The pressure is varied until the lattice parameter a of ZnSiN2 (P3m1) comes to 3.064 Å, within 0.002 Å. The runs use PBE in VASP 6.6.1. Only 0, 1.5, 3, 4.5 and 6 GPa are possible as settings for the runs.

A first run at 0 GPa gives 3.073 Å.

So far the result is too high. It is known that pressure usually shortens the lattice parameters. This points to 3 GPa as the next setting, which gives 3.054 Å.

A straight line through the last two runs reaches the target at about 1.4 GPa. The nearest available setting is 1.5 GPa, which gives 3.063 Å.

This is within the tolerance, and the search ends after three runs.